# Dependence of the density of SnO2 (rutile) on biaxial strain in the (001) plane

The aim was to find the biaxial strain in the (001) plane for which the density of SnO2 (rutile) equals 6.83 g/cm³ within 0.02 g/cm³. All runs used rigid-ion Morse in LAMMPS. Calculations are available only at the following settings: 0, +1.5, +3 and +4.5 %.

The first setting, 0 %, gives a value of 6.97 g/cm³. Because stretching a crystal usually lowers its density, a value that is too high indicates on which side the target lies. The next run was therefore made at +1.5 % and yielded 6.83 g/cm³. This lies within the tolerance of the target value, and the search therefore stops here.